**Matching a given maximum zone-centre phonon frequency without LO shift among crystals that contain calcium**

This section searches 17 crystals that contain calcium for one whose maximum zone-centre phonon frequency without LO shift is 804 cm⁻¹, within 20 cm⁻¹. Each candidate is calculated separately with MACE-MPA-0 in MACE.

The volume per atom of each candidate, known from earlier calculations, is listed in the following table.

| candidate | volume per atom (Å³) |
|---|---|
| Ca2LaIrO6 (R-3) | 14.37 |
| CaAlInO4 (R3m) | 13.01 |
| CaLaMg4 (F-43m) | 28.54 |
| Ba3CaN2O (P4/mmm) | 24.86 |
| CaLi2MgAsPO8 (P3) | 11.31 |
| BaCaZr2O6 (Cmcm) | 14.49 |
| CaZn5CdFe5 (P3m1) | 15.77 |
| K2CaZrO4 (F-43m) | 27.31 |
| CaLaPO (R-3m) | 22.60 |
| BaCaRu2O6 (P4/mmm) | 12.77 |
| CaZnAl8Co2 (Cmmm) | 17.36 |
| CaRuPbO4 (I4mm) | 13.65 |
| Ca2TaBiO6 (Fm-3m) | 15.69 |
| CaTi2PbO6 (R3m) | 12.48 |
| SrCaHfTaO6 (I-4) | 13.27 |
| CaMn2Se4 (spinel) | 25.16 |
| BaCaYAsO6 (F-43m) | 13.65 |

In selecting candidates, use was made of the observation that crystals that contain calcium with a larger volume per atom mostly have a lower maximum zone-centre phonon frequency without LO shift, according to earlier results. The first candidate is Ba3CaN2O, with a calculated maximum zone-centre phonon frequency without LO shift of 367 cm⁻¹. Since the result is too low, BaCaYAsO6 is chosen next for its smaller volume per atom of 13.65 Å³. Its calculated value is 740 cm⁻¹. From the last two results, a linear estimate gives a volume per atom of roughly 11.73 Å³. The nearest remaining candidate, CaLi2MgAsPO8, has 11.31 Å³ and gives 1055 cm⁻¹. A linear estimate based on the two most recent results suggests a volume per atom near 13.17 Å³. Calculated next is SrCaHfTaO6, the nearest remaining at 13.27 Å³, giving 702 cm⁻¹. By a straight line through the last two points, the target corresponds to a volume per atom of about 12.70 Å³. BaCaRu2O6, with 12.77 Å³, is the closest of the remaining crystals and gives 688 cm⁻¹. For BaCaRu2O6, the value departs from the target against the expected trend. This shows that other factors besides the volume per atom play a part. The search continues. Since the result is too low, CaTi2PbO6 is chosen next for its smaller volume per atom of 12.48 Å³. Its calculated value is 811 cm⁻¹. This crystal is therefore the one sought.